**A search of crystals of space group I4_1/amd for a specified volume per atom**

Using PBEsol in VASP 6.6.1, the volume per atom is calculated for one candidate after another, in order to find which of 8 crystals of space group I4_1/amd reaches 30.3 Å³ within 0.5 Å³.

The table below lists the mean atomic mass of each candidate, which is already known.

| candidate | mean atomic mass (u) |
|---|---|
| PbO2 | 79.73 |
| W | 183.84 |
| Pt | 195.08 |
| Tl | 204.38 |
| YPO4 | 30.65 |
| B | 10.81 |
| Mg | 24.30 |
| Os | 190.23 |

Since earlier results for crystals of space group I4_1/amd show that a higher mean atomic mass mostly accompanies a larger volume per atom, this relation serves as a guide in choosing among the candidates.

The first crystal calculated is YPO4, with a result of 11.8 Å³. As the value falls short of the target, the next candidate should have a higher mean atomic mass. This is Pt, at 195.08 u, which gives 16.4 Å³. To raise the result, the search moves to a higher mean atomic mass: Tl, with 204.38 u, gives 30.1 Å³. The result matches the target of 30.3 Å³ within the tolerance, so this crystal is the one looked for, found after three runs.